A search among crystals of space group R-3m for a chosen elastic constant C11

Which of 13 crystals of space group R-3m has an elastic constant C11 of 78.1 GPa, within 10.0 GPa? To find out, I calculated the elastic constant C11 of the candidates one at a time with PET-OMat-S in UPET. The following table gives the mean nearest-neighbour distance of the candidates, taken from earlier calculations.

| candidate | mean nearest-neighbour distance (Å) |
|---|---|
| GdMg2Pt9 | 2.76 |
| Ga2TeN | 2.48 |
| TiCdBi2 | 3.00 |
| NaAsSe2 | 2.81 |
| HfCr4C5 | 2.07 |
| YSc6N7 | 2.28 |
| Ta2NiRuSi2 | 2.51 |
| Mn2GaInNi4 | 2.48 |
| FeNiAs4 | 2.48 |
| BaAlAg2 | 2.91 |
| NiAuS2 | 2.30 |
| Fe6CuSn4 | 2.54 |
| Al2In2CoAu | 2.55 |

For crystals of space group R-3m, earlier results indicate that the elastic constant C11 is mostly lower where the mean nearest-neighbour distance is larger. The choice of candidates followed this.

1. I began with Ga2TeN, whose elastic constant C11 came out as 91.9 GPa.
2. That is too high, so I took a crystal with a larger mean nearest-neighbour distance next: Ta2NiRuSi2, with a mean nearest-neighbour distance of 2.51 Å. It gave 202.4 GPa.
3. Against the rule of thumb, Ta2NiRuSi2 took the value away from the target, which shows that the mean nearest-neighbour distance is not all that counts. The search continued from there. As the value was too high, I moved to NaAsSe2, whose mean nearest-neighbour distance of 2.81 Å is larger. It gave 83.4 GPa.

This is the crystal I was looking for, so the search ends here.